Screening crystals that contain cadmium by minimum direct gap

Which of 9 crystals that contain cadmium has a minimum direct gap of 3.3 eV, within 0.1 eV? We calculated the minimum direct gap for one candidate at a time with PBE in GPAW. Relaxation of the structures had been done with PBEsol ahead of these runs.

The candidates with their known mean atomic mass:

\begin{tabular}{lr}
\hline
candidate & mean atomic mass (u) \\
\hline
Cd5HgTe5S (Cm) & 119.39 \\
Cd3SnTeSe3 (P3m1) & 102.56 \\
ZnAl4CdO8 (F-43m) & 29.55 \\
Y2CdSe4 (spinel) & 86.59 \\
CdSn2PbS4 (C2/m) & 85.66 \\
Cd2As2O7 (C2/m) & 44.24 \\
ZnGa4CdO8 (F-43m) & 41.76 \\
ZnIn4CdO8 (F-43m) & 54.65 \\
Cd2SnO4 (Pbam) & 58.22 \\
\hline
\end{tabular}

The choice is guided by earlier results for crystals that contain cadmium: in these, a higher mean atomic mass usually comes with a smaller minimum direct gap. First up is CdSn2PbS4: its minimum direct gap comes out at 0.7 eV. The result is below the target, so we moved to ZnAl4CdO8, whose mean atomic mass is lower at 29.55 u. It gives 3.3 eV. This is the crystal sought, so the search ends here.